W (bcc): adjusting biaxial strain in the (110) plane to reach a target mean nearest-neighbour distance

We look for the biaxial strain in the (110) plane that brings the mean nearest-neighbour distance of W (bcc) to 2.7186 Å, within 0.0020 Å, calculating each setting with PBEsol in GPAW. We can only run the calculations at -1.5, -1, -0.5 and 0 %.

First setting: 0 %. Result: 2.7309 Å. The value so far is too high. Since stretching a crystal usually moves its atoms apart, we move to -1 %, which gives 2.7036 Å. From the last two runs, a linear estimate points to -0.45 %. Rounding to the nearest available setting, we run at -0.5 % and obtain 2.7173 Å. This meets the target of 2.7186 Å within the tolerance. The search is complete.